Calculations with PBE in VASP were used to find the biaxial strain in the (001) plane at which the density of PtSb2 (Pa-3) is 10.23 g/cm³, within 0.02 g/cm³. The setting can only take the values 0, +1, +2 and +3 %.

A first run at 0 % yields 10.38 g/cm³. The last value is too high, and stretching a crystal usually lowers its density. The next setting is therefore +1 %, with a result of 10.23 g/cm³. That is within the tolerance of the target, so the search stops here after two runs.